We ask what biaxial strain in the (001) plane brings the strain normal to the plane of Gd2SiGe (Amm2) to -0.300 %, allowing a deviation of 0.070 %. The answer is sought through calculations with PBEsol in VASP. Only the settings -1.6, -0.8, +0.8 and +1.6 % are open to calculation, which means that the value in question has to be located within this fixed set.

The first run, at +1.6 %, gives -0.634 %.

It is known that a crystal that is stretched in a plane usually gets thinner across it. With the current value too low, this fixes the side on which the search must continue, and the run with +0.8 % returned -0.329 %.

That is close enough to -0.300 %, so no further run is needed.